The goal is to find the strain along [100] under uniaxial stress that gives FeNi (P4/mmm) a volume per atom of 11.35 Å³, within 0.01 Å³. Calculations with MACE-MPA-0 in MACE are used for this. We were limited to runs at -0.5, 0, +0.5 and +1 %.

At 0 %, the first run gives 11.38 Å³.

So far the result is too high. Since stretching a crystal usually gives it more volume, the next setting should be -0.5 %. The run with -0.5 % gives 11.35 Å³.

The result matches 11.35 Å³ within the tolerance. So the search stops after two runs.